At which pressure does the volume per atom of NiSnPF (P4/mmm) equal 15.22 Å³, within 0.10 Å³? Calculations with PET-OMat-S in UPET settle it. Only 0, 4, 8 and 12 GPa can be used. Other settings are not available for runs.

The opening run uses 4 GPa. It yields 16.44 Å³.

The value so far is too high. It is known that pressure lowers the volume per atom. The next setting is therefore 12 GPa. It gives 15.15 Å³.

This is within the tolerance. The search ends.